Which biaxial strain in the (0001) plane gives La2MgIn9 (P-3m1) the right strain normal to the plane

Here we're looking for the biaxial strain in the (0001) plane that gives La2MgIn9 (P-3m1) a strain normal to the plane of 1.66 %, within 0.20 %. The calculations are done with r2SCAN in the unnamed plane-wave code. We can only run it at -3, -1.5, +1.5 and +3 %, so those are the settings to pick from.

At +3 %, the result is -2.13 %. So far the result is too low. The physics helps here: a crystal that is stretched in a plane usually gets thinner across it. Following that, we pick -1.5 %, which comes out at 0.85 %. A linear estimate based on the last two runs says about -2.7 %. The nearest setting we have is -3 %, giving 1.71 %. So we're within the tolerance, and that ends the search.

Putting all of those runs in one place, in order, gives the following table.

```
strain (%)  normal strain (%)
3                       -2.13
-1.5                     0.85
-3                       1.71
```